**Finding the share of Ge replaced by Si that gives Ni2PdPtGe4 (Pm) a set lattice parameter a**

Task: find the share of Ge replaced by Si at which the lattice parameter a of Ni2PdPtGe4 (Pm) reaches 5.4339 Å within 0.0060 Å, using PBEsol calculations in SIESTA 5.4.2. Only the settings 0, 25, 50, 75 and 100 % are available for runs.

A first run at 0 % yields 5.5267 Å.

With the extreme setting the value is too high, which leaves settings on one side only. 50 % comes next and gives 5.4370 Å.

The target of 5.4339 Å is met within the tolerance, and the search stops here.